For AgHF2 (R-3m), the aim is to find the share of Ag replaced by Li at which the band gap comes to 5.365 eV within 1.000 eV. Calculations with PBEsol, carried out in VASP, settle the matter. Runs are possible at no settings other than 0, 25, 50, 75 and 100 %, so the question can be answered only to within the spacing of this set.

We begin at 75 %, where the calculation gives 3.101 eV.
The value so far lies below the target, but one run alone does not reveal the direction in which to move, so a second is made at 100 %, giving 8.121 eV.
The search therefore stops here. The target value 5.365 eV lies between the results for the adjacent settings 75 % and 100 %, but both miss it by more than the tolerance allows. The better of the two is 75 %, with 3.101 eV, while a straight line through both results meets the target at approximately 86 %.